### How we picked a crystal by its minimum direct gap from crystals of three elements

We had 15 crystals of three elements and wanted one with a minimum direct gap of 5.85 eV, give or take 0.20 eV. Each candidate took its own TASK calculation in GPAW 26.7.0, one after the other. Before any of this, the crystal structures had been relaxed with r2SCAN. What we knew going in was the mean atomic mass of each candidate, shown below.

| candidate | structure | mean atomic mass (u) |
|---|---|---|
| Al5Ga3As8 | Cm | 59.0 |
| ScTlSe2 | R-3m | 101.8 |
| Ca2SeS | P-4m2 | 47.8 |
| NaLuS2 | R-3m | 65.5 |
| SiGeO4 | Cmmm | 27.5 |
| Si3GeO8 | Cmmm | 23.7 |
| ZrSiC2 | P3m1 | 35.8 |
| NiSnO3 | R-3 | 45.1 |
| Sc2TeS2 | Immm | 56.3 |
| TiGeO4 | Cmmm | 30.7 |
| MgZnO2 | Pmmn | 30.4 |
| Zn4Se3S | P-43m | 66.3 |
| CuSbS2 | Pnma | 62.4 |
| YPtP | half-Heusler | 105.0 |
| Si3GeO8 | P2/m | 23.7 |

For crystals of three elements, earlier results suggested that when the mean atomic mass was higher, the minimum direct gap was mostly smaller. That steered the choice.

The search began with Al5Ga3As8, at 2.10 eV. That was too low, so the next crystal had a lower mean atomic mass. It was Si3GeO8 (Cmmm), with 23.7 u, and it gave 5.85 eV. We stopped at Si3GeO8 (Cmmm), with 5.85 eV, close enough to 5.85 eV and reached after two runs.